Here I try to find, out of 9 crystals of space group I-42m, one whose extinction coefficient at 589 nm is 0.92 within 0.04. Each candidate is calculated separately with r2SCAN in VASP. I list below the minimum direct gap of each candidate, as known from earlier calculations.

```json
[
  {"candidate": "ZnBeSn2As4", "minimum direct gap (eV)": 0.591},
  {"candidate": "ZnCu2GeS4", "minimum direct gap (eV)": 0.790},
  {"candidate": "CdCu2GeSe4", "minimum direct gap (eV)": 0.154},
  {"candidate": "ZnBeSi2As4", "minimum direct gap (eV)": 0.968},
  {"candidate": "CdCu2SiTe4", "minimum direct gap (eV)": 0.740},
  {"candidate": "CdCu2SiSe4", "minimum direct gap (eV)": 0.748},
  {"candidate": "Zr3HfO8", "minimum direct gap (eV)": 4.755},
  {"candidate": "GaInCu2S4", "minimum direct gap (eV)": 0.608},
  {"candidate": "Li2GaInS4", "minimum direct gap (eV)": 2.561}
]
```

I chose candidates with this in mind: among crystals of space group I-42m, earlier results show that the extinction coefficient at 589 nm is mostly lower where the minimum direct gap is larger.

For Li2GaInS4, the first candidate, I get 0.00.

That is too low, so I take a crystal with a smaller minimum direct gap next: ZnBeSn2As4, with 0.591 eV. It gives 1.15.

A linear estimate gives a minimum direct gap of about 0.985 eV. The nearest remaining candidate is ZnBeSi2As4 with 0.968 eV, and its result is 0.33.

From a straight line through the last two points, the target should lie at a minimum direct gap of about 0.697 eV. Among the remaining crystals, CdCu2SiTe4 at 0.740 eV is closest. It gives 0.92.

It matches the target of 0.92, so the search ends with this crystal.